This search looked for the share of La replaced by Y that brought the mean nearest-neighbour distance of LaLuO3 (Pnma) to 2.206 Å, with a tolerance of 0.002 Å, using MACE-MPA-0 in MACE. Calculations could be carried out only at 0, 25, 50, 75 and 100 %.

Starting at 100 %, the calculated value was 2.199 Å. The first run sat at one end of the range of settings and fell short of the target. With settings left on one side only, 75 % was chosen next. It gave 2.207 Å. With the result within the tolerance around the target of 2.206 Å, the search was complete after two runs. The runs, interpolated, gave about 78.1 % as the setting for exactly 2.206 Å.